## Search among crystals that contain sulfur for a chosen maximum atomic spin moment

Which of 13 crystals that contain sulfur has a maximum atomic spin moment of 3.8 μB, within 0.1 μB? The maximum atomic spin moment is calculated for one candidate at a time with LDA in VASP. Before these calculations, each structure had been relaxed with PBEsol.

The densities of states near the Fermi level of the candidates come from earlier calculations. They are as follows.

| candidate | structure | DOS within 0.2 eV of the Fermi level (states/eV per atom) |
|---|---|---|
| VS2 | Pnnm | 0.7 |
| Mn2ZnS3 | Immm | 0.6 |
| Co3Ge2S2 | R-3m | 0.7 |
| Mn2PdSe2S | P3m1 | 0.5 |
| Mn2CuSe2S | P3m1 | 0.5 |
| MnHgSeS | R3m | 0.5 |
| Cr2NiS4 | C2/m | 0.6 |
| Sr2CdMoS6 | I4/m | 0.7 |
| BaTi2Sb2S | P4/mmm | 1.1 |
| RbFeS2 | C2/c | 0.9 |
| VCrS4 | Cmmm | 0.8 |
| BaMoS3 | P6_3/mmc | 0.5 |
| MnS | NiAs type | 0.5 |

Earlier data on crystals that contain sulfur link the density of states near the Fermi level to the maximum atomic spin moment. A higher density of states near the Fermi level there mostly means a smaller maximum atomic spin moment. This directs the search. The first candidate is VCrS4. Its maximum atomic spin moment comes out at 1.5 μB. Too low. Mn2PdSe2S is chosen next for its lower density of states near the Fermi level of 0.5 states/eV per atom. The result is 3.7 μB. This crystal is the one sought. The search ends.